Target: a pressure of -24.0 GPa (within 0.9 GPa) for WC (P-6m2). The isotropic strain is varied and each setting is calculated with PBEsol in the unnamed code. The answer is limited to the computed settings, which are -3, -2.5, -1.5, -1, -0.5, +0.5, +1, +1.5, +2, +2.5 and +3 %.

Starting at -1 %, the run gives 13.2 GPa.

The value so far is too high. Since compressing the lattice raises the pressure, the next run uses -0.5 %, which gives 6.4 GPa.

The change was in the right direction but too small. A run further on, at +0.5 %, gives -5.9 GPa.

By linear estimate from the last two runs, the target lies near +1.97 %. The run at +2 %, the closest setting available, gives -21.5 GPa.

Since the last step fell short in the right direction, the search moves on to +3 %. The result is -30.1 GPa.

A linear estimate through the last two points gives about +2.29 %, so the next run is at +2.5 %. It yields -25.9 GPa.

No available setting meets the target. The neighbouring settings +2 % and +2.5 % bracket -24.0 GPa, yet both results fall outside the tolerance. Setting +2.5 % comes closest with -25.9 GPa, and linear interpolation places the target near +2.28 %.